### Matching a required longitudinal speed of sound within a set of crystals that contain germanium

We now seek, among 11 crystals that contain germanium, a crystal with a longitudinal speed of sound of 8.568 km/s, allowing 0.200 km/s. The longitudinal speed of sound is obtained with PET-OMAD-S in UPET for one candidate after another.

For each candidate, the volume per atom is already known from previous calculations, and the table below gathers them.

```
candidate	structure	volume per atom (Å³)
NbGe2	I4/mmm	15.96
MgCdGe	half-Heusler	21.66
SiGe3O8	Immm	9.02
Si4Ge5Sn	Imm2	22.47
Y2Ge2O7	C2/m	13.99
Si9GeC2	Cm	16.40
Ti2Pd3WGe3	Amm2	15.11
Ge2B13	R-3m	9.33
Si5GeSn2	P1	23.52
Ba3GeSe4	P4/mmm	32.44
Si3Ge5Pb2	Imm2	24.78
```

Earlier results for crystals that contain germanium show that those with a larger volume per atom mostly have a lower longitudinal speed of sound. This guides the choice of the next candidate.

Starting with Ba3GeSe4, we find a longitudinal speed of sound of 3.693 km/s.

To bring the value up, we move to a smaller volume per atom and take Ti2Pd3WGe3, at 15.11 Å³. The calculation gives 5.069 km/s.

Too low. Following the rule of thumb, we choose SiGe3O8, whose volume per atom of 9.02 Å³ is smaller, and find 8.585 km/s.

This crystal is therefore the one we were looking for.